**Tuning the in-plane stress of KTaO3 (cubic perovskite): a search over biaxial strain in the (001) plane**

This entry records a search for the biaxial strain in the (001) plane that brings the in-plane stress of KTaO3 (cubic perovskite) to -8.18 GPa, with a tolerance of 0.70 GPa. Each run uses PBE in CP2K. Calculations are available only at -1.6, -0.8, +0.8 and +1.6 %.

A first run at +0.8 % yields 3.53 GPa. At this stage the result is too high. It is known that more stretching needs more tensile stress, so the search moved to -0.8 %, which gave -3.89 GPa. A linear estimate from the last two runs puts the target at roughly -1.73 %. The closest setting available is -1.6 %, and it gives -8.14 GPa. With -8.14 GPa at -1.6 %, the target of -8.18 GPa is reached. In total, three runs were made.